Cu3AsS4 (Pmn2_1), volume per atom. Want 18.315 Å³, within 0.040 Å³. Will scan biaxial strain in the (001) plane. PET-MAD-S 1.6 calculations in UPET. We can compute at -1.5, -0.75, 0, +0.75 and +1.5 % and at no other settings.

Started at 0 %. Result: 18.140 Å³. Value too low at this point. Stretching a crystal usually gives it more volume, so we try +1.5 % next. The run gives 18.535 Å³. From a straight line through the last two results: about +0.66 %. Nearest setting, +0.75 %, gives 18.337 Å³. The result is within the tolerance. The search is finished after three runs.